# Which of the crystals that contain aluminium reaches the wanted mean nearest-neighbour distance

The aim is to find, among 10 crystals that contain aluminium, one with a mean nearest-neighbour distance of 2.453 Å, within 0.030 Å. Candidates are calculated one after another with PET-OMat-S in UPET. The known mean atomic masses of the candidates are listed below.

```
candidate   structure  mean atomic mass (u)
Al5Au4Sn3       P-42m                   107
Ta2Al3           P4/m                    89
AlIn2BP4           Cm                    49
AlGa2InSb4        R3m                    96
YAlN2            R-3m                    36
TiAl12WMo2        P-1                    47
AlIn2SbAs2       Imm2                    88
KAlSiO4          P6_3                    23
AlRuBi2O6         R-3                    64
Zn2CrAl3S8       R-3m                    37
```

Earlier results for crystals that contain aluminium show that those with a higher mean atomic mass mostly have a larger mean nearest-neighbour distance. This guides the choice of the next candidate.

1. First comes TiAl12WMo2, with a mean nearest-neighbour distance of 2.675 Å.
2. That is too high, so the next candidate has a lower mean atomic mass: KAlSiO4, with 23 u. It gives 1.846 Å.
3. A straight line through the last two results reaches the target at a mean atomic mass near 41 u. Next is Zn2CrAl3S8, closest at 37 u, which gives 2.371 Å.

The search ends without a match. Based on the results so far and the rule that guided the search, the wanted crystal should have a mean atomic mass between 37 u and 47 u. None of the untried candidates falls in that range. The closest result was that of Zn2CrAl3S8, at 2.371 Å.